## Finding the biaxial strain in the (0001) plane at which Ba2CuO2F (R-3m) reaches a target volume per atom

The task is to tune the biaxial strain in the (0001) plane for Ba2CuO2F (R-3m) until its volume per atom is 21.11 Å³, give or take 0.01 Å³. Each run is a PBEsol calculation in VASP 6.6.1. Only -1, 0, +1 and +2 % can be used as settings.

We start at 0 %. The result is 21.04 Å³. The value so far is too low. Since stretching a crystal usually gives it more volume, the next setting is +1 %. It gives 21.12 Å³. This is within the tolerance. The search ends after two runs. An exact value of 21.11 Å³ would need about +0.87 %, by interpolation between the runs.